**Finding the biaxial strain in the (0001) plane that gives NiAs (NiAs type) the wanted density**

The goal is a density of 7.903 g/cm³ for NiAs (NiAs type), within 0.020 g/cm³. We vary the biaxial strain in the (0001) plane and calculate each setting with PBEsol in VASP. Only -2, -1, 0, +1 and +2 % are available as settings for the runs.

At 0 %, the first calculation yields 7.989 g/cm³. With the value too high, we turn to +1 %, because stretching a crystal usually lowers its density. This run gives 7.903 g/cm³. We reach the target with +1 %, which gives 7.903 g/cm³.